Selection among crystals that contain cadmium by elastic constant C11

Which of 15 crystals that contain cadmium has an elastic constant C11 of 66.7 GPa, within 3.0 GPa? The elastic constant C11 is calculated with Stillinger-Weber in LAMMPS, one candidate at a time.

Earlier calculations have already determined the volume per atom of each candidate. These values are listed here.

| candidate | structure | volume per atom (Å³) |
|---|---|---|
| Cd5Hg2S7 | R3m | 24.919 |
| Zn4Cd3Se3S4 | R3m | 23.120 |
| Zn5Cd2SeS6 | R3m | 21.500 |
| Zn3Cd2HgS6 | P3m1 | 22.199 |
| Zn3CdSeS3 | P3m1 | 21.801 |
| CdHgS2 | P3m1 | 24.984 |
| CdHg4Te5 | R3m | 33.755 |
| CdHg4Te4Se | R3m | 32.589 |
| Zn2CdHg3Te6 | P3m1 | 31.812 |
| CdHg3TeS3 | P3m1 | 26.871 |
| Cd2HgTe2S | P3m1 | 30.661 |
| ZnCd2HgTe4 | P3m1 | 32.362 |
| Zn5Cd3S8 | P3m1 | 21.546 |
| ZnCdTe2 | P3m1 | 31.018 |
| Cd3Hg3Se5S | P3m1 | 27.408 |

For crystals that contain cadmium, earlier results suggest that a larger volume per atom usually comes with a lower elastic constant C11, so the choice follows that trend.

The first candidate is Zn5Cd3S8. Its elastic constant C11 comes out as 138.4 GPa.

The value is too high. Moving to a larger volume per atom, we calculate CdHg4Te5, whose volume per atom is 33.755 Å³, and obtain 65.0 GPa.

This crystal is the one sought, and the search ends.